Calculations with rev-vdW-DF2 in VASP are used to find out which biaxial strain in the (0001) plane brings the mean nearest-neighbour distance of ZnSnO3 (R3m) to 2.0465 Å, to within 0.0008 Å. Calculations can only be carried out at the following settings: -1.2, 0, +1.2 and +2.4 %.

The first run, at 0 %, gives 2.0497 Å.
The current result is too high. From physics it is known that stretching a crystal usually moves its atoms apart. Following this, the next run used −1.2 % and gave 2.0463 Å.
The result is within the tolerance, so the search is complete after two runs.